### Which biaxial strain in the (0001) plane gives In2SbP (R-3m) the density we want?

The task is to find the biaxial strain in the (0001) plane at which In2SbP (R-3m) has a density of 6.54 g/cm³, within 0.01 g/cm³. I use PBEsol in GPAW 26.7.0 for the calculations. For this exercise, runs are possible at 0, +1, +2 and +3 % only.

The first calculation is at +1 %. It gives 6.66 g/cm³.

The current result is too high. I use the fact that stretching a crystal usually lowers its density to choose the side, and run +3 %. The result is 6.55 g/cm³. Close enough: the search finishes here, after two runs in total.